Among 12 films that contain bismuth, one with a minimum direct gap of 2.035 eV, within 0.080 eV, is sought. The minimum direct gap is calculated for one candidate after another with r2SCAN in the unnamed plane-wave code. The candidates are listed below together with their mean nearest-neighbour distance, taken from earlier calculations.

```
candidate         crystal structure    film  mean nearest-neighbour distance (Å)
AlGaBiAs(11-20)                 R3m  12.6 Å                                2.528
CdSiBi2(110)                  I-42d   9.2 Å                                2.717
InBiO3(11-20)                   R3c  11.7 Å                                2.122
GaBi(110)               zinc blende   9.0 Å                                2.738
BaSrBiCl(110)                P4/mmm   9.9 Å                                3.279
GaBiO3(001)                    Pcca  14.9 Å                                1.899
Sr2Ca2Bi2O(100)                Imm2   4.8 Å                                2.695
BiAsSe(110)                    Pnma   8.7 Å                                2.618
GaIn4Bi3As2(100)              I-4m2   9.2 Å                                2.726
Na3BiO4(100)                  I-42m  13.1 Å                                2.090
AlInBiAs(11-20)                 R3m  11.2 Å                                2.566
CaZnBiF(100)                 P4/nmm   4.2 Å                                2.416
```

The choice is guided by earlier results for films that contain bismuth, in which those with a larger mean nearest-neighbour distance mostly have a smaller minimum direct gap.

As the first candidate, GaBi(110) is calculated, and its minimum direct gap comes out as 0.384 eV. The result falls short of the target, and a candidate with a smaller mean nearest-neighbour distance is therefore chosen, namely Na3BiO4(100) (2.090 Å). It yields 1.181 eV. The value lies below the target. The next candidate, GaBiO3(001), has a smaller mean nearest-neighbour distance (1.899 Å) and yields 2.295 eV. The search was stopped after three runs. A mean nearest-neighbour distance between 1.899 Å and 2.090 Å is indicated for the wanted crystal, but none of the remaining candidates lies in that interval. The nearest value, 2.295 eV, was found for GaBiO3(001).